**Finding the pressure that gives TiSiTe2 (Pmm2) a chosen mean nearest-neighbour distance**

The task is to find the pressure at which the mean nearest-neighbour distance of TiSiTe2 (Pmm2) reaches 2.6865 Å, within 0.0020 Å. We answer this with rev-vdW-DF2 calculations in VASP. Calculations are available only at the following settings: 0, 1.5, 3 and 4.5 GPa.

We start at 0 GPa and obtain 2.7127 Å. The current value is too high. Since pressure usually brings the atoms closer together, the next setting has to lie on the side that corrects this, which is 1.5 GPa. It gives 2.6997 Å. Drawing a straight line through the last two results, we expect the target near 3.0 GPa. We run the closest available setting, 3 GPa, and get 2.6875 Å. This meets the target within the tolerance, and the search is complete after three runs.